At which biaxial strain in the (001) plane does the mean nearest-neighbour distance of HfO2 (Pca2_1) come to 2.0530 Å, within 0.0020 Å? The following runs with PBE in Quantum ESPRESSO settle this. The workflow can run calculations only at -3.6, -2.4, -1.2 and 0 %.

The search begins with a run at 0 %, which gives 2.0759 Å. The next run uses -1.2 %. It was chosen because the value so far is too high and because stretching a crystal usually moves its atoms apart. The result is 2.0671 Å. A linear estimate based on the last two runs points to about -3.1 %. At -3.6 %, the closest setting available, we obtain 2.0464 Å. From a straight line through the last two points, the target should lie near -2.8 %. The nearest setting we can use is -2.4 %, and it gives 2.0571 Å. The search ends without a setting inside the tolerance. The target of 2.0530 Å falls between the results of -3.6 % and -2.4 %, two neighbouring settings, but neither lands close enough. The better of them is -2.4 %, at 2.0571 Å. Linear interpolation between the two results gives about -2.9 % for the target.